To find which of 10 crystals that contain germanium reaches an effective electron mass of 0.72 mₑ within 0.03 mₑ, we ran rSCAN calculations in GPAW, one candidate at a time. The table below lists the minimum direct gap of each candidate, taken from earlier calculations.

\begin{tabular}{lrr}
\hline
candidate & structure & minimum direct gap (eV) \\
\hline
GeSe2 & I-42d & 2.203 \\
GeTe & R3m & 0.858 \\
TiPtGe & half-Heusler & 1.948 \\
TaIrGe & half-Heusler & 1.960 \\
GeS2 & I-42d & 3.135 \\
TiPdGe & half-Heusler & 1.589 \\
Ag2GeS3 & Cmc2\_1 & 1.085 \\
TiNiGe & half-Heusler & 1.628 \\
Si2Ge & P-3m1 & 1.502 \\
Li2GeS3 & Cmc2\_1 & 2.973 \\
\hline
\end{tabular}

Among crystals that contain germanium, a larger minimum direct gap had mostly gone with a larger effective electron mass in earlier results, and we chose candidates accordingly.

1. The first candidate was TiPtGe, and its effective electron mass came out as 0.57 mₑ.
2. The value was below the target. We moved to a larger minimum direct gap and took GeSe2 (2.203 eV), which gave 0.71 mₑ.

It was within the tolerance, so this crystal was the one sought and the search stopped.